**Locating a target formation energy among crystals that contain titanium**

For a set of 11 crystals that contain titanium, a candidate with a formation energy of −1.5018 eV/atom, within 0.1000 eV/atom, was sought. The calculations were performed with VASP 6.6.1 and TPSS, one candidate at a time. Values of the mean nearest-neighbour distance are available from earlier calculations for all candidates and are collected in the following table.

| candidate | structure | mean nearest-neighbour distance (Å) |
|---|---|---|
| TiNbAl2 | Pmmm | 2.8082 |
| ZrTiN2 | P-6m2 | 2.1967 |
| BaCaTi2O6 | Amm2 | 2.0618 |
| Ti6O | P-31m | 2.0881 |
| YTiO3 | cubic perovskite | 2.0978 |
| Sr3Ti2SnO9 | P4/mmm | 2.1339 |
| HfTi2CN2 | P3m1 | 2.1702 |
| TiAl | Pmma | 2.7826 |
| TiV2 | cubic Laves | 2.6359 |
| TiN | WC type | 2.1507 |
| TiTaC2 | P4/mmm | 2.2014 |

Earlier results for crystals that contain titanium show that those with a larger mean nearest-neighbour distance mostly have a higher formation energy. This trend was used to guide the choice of candidates.

The first candidate was TiAl, for which a formation energy of −0.3774 eV/atom was obtained.

As the value was too high, TiV2 was taken next because of its smaller mean nearest-neighbour distance of 2.6359 Å. A value of 0.0998 eV/atom was obtained.

The result for TiV2 moved away from the target, contrary to the rule of thumb, which indicates that the mean nearest-neighbour distance is not the only factor. The search was nevertheless continued. Since the value exceeded the target, TiTaC2, with a smaller mean nearest-neighbour distance of 2.2014 Å, was calculated next, yielding −0.9114 eV/atom.

Since the value exceeded the target, BaCaTi2O6, with a smaller mean nearest-neighbour distance of 2.0618 Å, was calculated next, yielding −3.1851 eV/atom.

Fitting a straight line to the last two results pointed to a mean nearest-neighbour distance of about 2.1652 Å. Next was HfTi2CN2, with 2.1702 Å, the nearest available. Result: −1.5649 eV/atom.

Agreement within the tolerance was thereby obtained, and the search among the crystals was ended after five runs.